SevenNet-l3i5 calculations in SevenNet are used to find at which biaxial strain in the (0001) plane the mean nearest-neighbour distance of ZnSiAsP (R3m) equals 2.3336 Å, within 0.0010 Å. Calculations can be carried out only at the following settings: -3, -2, -1 and 0 %.

At 0 %, the first run gives 2.3415 Å. At this stage the value is too high. Given that stretching a crystal usually moves its atoms apart, -1 % is the setting to try next, and it gives 2.3337 Å. Here the result falls within the tolerance, which concludes the search.